# Screening films that contain oxygen for a target electron affinity

Out of 10 films that contain oxygen, I want one whose electron affinity comes to 3.244 eV within 0.100 eV. The calculations use PBE in VASP, and I do them for one candidate at a time. From earlier calculations I already have the band gap of every candidate. They are listed here.

| candidate | crystal structure | film | band gap (eV) |
|---|---|---|---|
| InCu3O2(0001) | R-3m | 6.5 Å | 0.94 |
| MgZn2HgO4(11-20) | P3m1 | 5.0 Å | 1.21 |
| InHO2(100) | Pmn2_1 | 13.3 Å | 1.52 |
| Hf2Sn3O10(110) | – | 7 Å, Hf at the surface | 1.67 |
| CaSeO3(110) | Pnma | 5.2 Å | 4.55 |
| ZrHf2TiO8(010) | Cmm2 | 6.8 Å | 3.42 |
| LuInO3(100) | C2/m | 17.5 Å | 2.02 |
| SrZrTiPbO6(100) | I-4 | 11.4 Å | 2.56 |
| AlInO3(10-10) | P6_3/mmc | 8.5 Å | 1.27 |
| RbAlO2(010) | Pna2_1 | 11.9 Å | 2.80 |

Earlier results for films that contain oxygen show that those with a larger band gap mostly have a smaller electron affinity. This relation guides the choice among the candidates.

Starting with AlInO3(10-10), I obtain an electron affinity of 4.439 eV.

That is too high, so the next candidate should have a larger band gap. I chose SrZrTiPbO6(100), whose band gap is 2.56 eV. It gives 3.297 eV.

This is the crystal I was looking for, so the search ends here.